## Search over share of Sb replaced by As for a target transverse speed of sound of GaSb (zinc blende)

At which share of Sb replaced by As does the transverse speed of sound of GaSb (zinc blende) come to 2.36 km/s, within 0.02 km/s? Runs with PBEsol in GPAW 26.7.0 were made to find out. Runs were possible only at the following settings: 0, 25, 50, 75 and 100 %.

The run at 50 % came first and gave 2.52 km/s. Too high so far. One run alone could not show the direction, and a second was made at 0 %, with 2.35 km/s.

With this the target was reached within the tolerance. The search took two runs in total. Interpolating between the runs gave about 2.9 % for exactly 2.36 km/s.